The aim is to find the pressure at which HfGeSnC (R3m) attains a Fermi velocity of 7.251 ×10⁵ m/s, to within 0.005 ×10⁵ m/s. Calculations with PBE in VASP 6.6.1 provide the answer. All calculations start from structures that PBEsol had already relaxed. Only the settings 0, 1, 2 and 3 GPa enter the calculations, so the answer must come from among them.

The first run, at 0 GPa, gives 7.182 ×10⁵ m/s. Because the opening run already sits at the end of the range and falls short of the target, the search can only continue in one direction. The next run uses 1 GPa and yields 7.231 ×10⁵ m/s. The direction is right, but the step falls short. At 2 GPa, further along, we obtain 7.253 ×10⁵ m/s. This meets the target of 7.251 ×10⁵ m/s within the tolerance, so no further runs are needed.